Which of the crystals of space group Pnma has the minimum direct gap we want

Out of 14 crystals of space group Pnma, we want the one with a minimum direct gap of 3.5 eV, give or take 0.2 eV. Each candidate gets its own LDA run in CP2K. Before these runs, the structures had already been relaxed, using r2SCAN. Here's the mean atomic mass of each candidate. That part is known already.

```
candidate  mean atomic mass (u)
CsClO3                       43
CaTiO3                       27
ScGaO3                       33
YCuS2                        54
La2TiO5                      51
Cs2Se                       115
KNaTe                        63
CaCO3                        20
TiO2                         27
TlAgSe                      130
K2ZrO3                       36
LaYO3                        55
CsCSN                        48
NaMgF3                       21
```

Earlier results on crystals of space group Pnma tell us something. Mean atomic masses and minimum direct gaps mostly move in opposite directions there. A higher mean atomic mass points to a smaller minimum direct gap. That guides the search.

We start with ScGaO3. Its minimum direct gap comes out at 4.2 eV.

Above target. Next is CsCSN, whose mean atomic mass is higher, at 48 u. We get 4.1 eV.

The value is too high, so we move to a higher mean atomic mass. We take KNaTe (63 u) and get 1.8 eV.

Linear estimate: a mean atomic mass of about 52 u. Closest remaining: La2TiO5, at 51 u. Value: 3.5 eV.

Good. This is the crystal we wanted.